The question addressed here is at which biaxial strain in the (100) plane the mean nearest-neighbour distance of HfPdSe4 (P2/m) reaches 2.607 Å, within 0.001 Å, and calculations with CP2K at the rev-vdW-DF2 level are used to answer it. Calculations are available only at -3, -1.5, 0, +1.5 and +3 %, so the answer has to be drawn from these settings.

The opening run is made at 0 % and returns 2.600 Å. The result so far was too low, and since stretching a crystal usually moves its atoms apart, the next run used +1.5 %, which gave 2.607 Å. This value is within the tolerance of the target, so no further runs were needed, and the search was complete after two runs.